NbSiAs (P4/nmm): biaxial strain in the (001) plane required for a target density

At which biaxial strain in the (001) plane does the density of NbSiAs (P4/nmm) come to 6.735 g/cm³, within 0.020 g/cm³? This is determined with PBEsol in the unnamed plane-wave code. The accessible settings are limited to -2, -1, 0, +1 and +2 %.

The first run, at 0 %, gives 6.841 g/cm³. As stretching a crystal usually lowers its density and the result so far is too high, the search moves to +2 %, giving 6.646 g/cm³. A straight line through the last two runs reaches the target at about +1.1 %. The nearest available setting, +1 %, gives 6.742 g/cm³. This lies within tolerance, so the search stops after three runs.